Which of 13 crystals of space group Pmn2_1 has a maximum zone-centre phonon frequency without LO shift of 1183.8 cm⁻¹, within 20.0 cm⁻¹? The maximum zone-centre phonon frequency without LO shift is calculated for one candidate at a time, with PET-OMat-S in UPET.

The table lists the mean atomic mass of all candidates, known beforehand.

```
candidate   mean atomic mass (u)
HfTiB2                        62
CoAgSi2                       56
ZrMnSi2                       51
ScVSi2                        38
InNi2Bi                      110
Ga2CoCu                       65
MoSiGe                        66
FeMoAs2                       75
Ti2CoNiGe2                    60
AlNiPtAs                      89
GaCoCuAs                      67
ZnGeB2C                       34
ZrHfAs4                       95
```

The search relies on earlier results for crystals of space group Pmn2_1. In these, the maximum zone-centre phonon frequency without LO shift is mostly lower where the mean atomic mass is higher.

First: ZrHfAs4. Result: 258.3 cm⁻¹. That is too low. Next comes a crystal with a lower mean atomic mass: ZnGeB2C, at 34 u. It gives 1188.0 cm⁻¹. The target was 1183.8 cm⁻¹. This crystal meets it. No further candidates are needed.